Using UPET 0.3.1 and PET-OMat-S, the shear modulus of 14 crystals that contain indium is calculated one candidate at a time until a value of 103 GPa within 3 GPa is found.

For each candidate, the volume per atom has been obtained in earlier calculations. The values are as follows.

| candidate | structure | volume per atom (Å³) |
|---|---|---|
| Ga2InAs3 | P6_3mc | 25.767 |
| CuInS2 | P-4m2 | 21.730 |
| Li4InAgSn2 | R-3m | 18.607 |
| Ga4In2As3N3 | Cm | 18.587 |
| Ti4AlInC2 | P-6m2 | 14.612 |
| ZrMnInAu | P4mm | 19.317 |
| AlIn2AsN2 | Pm | 17.571 |
| AlGa2InSb4 | P3m1 | 31.729 |
| AlGaIn10N12 | I-42m | 15.186 |
| Al3In2SbAs4 | R3m | 27.175 |
| InAuSn3 | Cc | 26.149 |
| Ga4In2As3P3 | P3m1 | 24.171 |
| Al2Ga3InN6 | Cm | 12.017 |
| ScInAg2 | Heusler | 19.623 |

A trend is known from earlier results for crystals that contain indium: a larger volume per atom mostly goes with a lower shear modulus. It is applied here to guide the choice.

1. The search starts with Li4InAgSn2, which gives 13 GPa.
2. As the last value lies below the target, Al2Ga3InN6, with a smaller volume per atom of 12.017 Å³, follows. It yields 101 GPa.

The target of 103 GPa is met, so this is the crystal that was looked for.